Target band gap of YScAlInO6 (R3) and the strain along [1-100] under uniaxial stress that yields it

This section determines the strain along [1-100] under uniaxial stress that gives YScAlInO6 (R3) a band gap of 5.13 eV, within 0.02 eV, from HSE06 calculations in VASP 6.6.1. A preceding relaxation with PBE provides the crystal structures used here. The available settings are limited to -1.5, 0, +1.5 and +3 %.

Our starting point is 0 %, with a result of 5.29 eV. The result lies above the target, so we probe +3 % to see which way the value moves. This run gives 5.07 eV. A straight line through the last two runs reaches the target at about +2.2 %. The nearest available setting is +1.5 %, which gives 5.17 eV. The target of 5.13 eV falls between the results of the adjacent settings +1.5 % and +3 %. Both miss the tolerance, so the search finds no suitable setting. The best of the two is +1.5 %, which gives 5.17 eV, and a straight line between the results meets the target at about +2.1 %.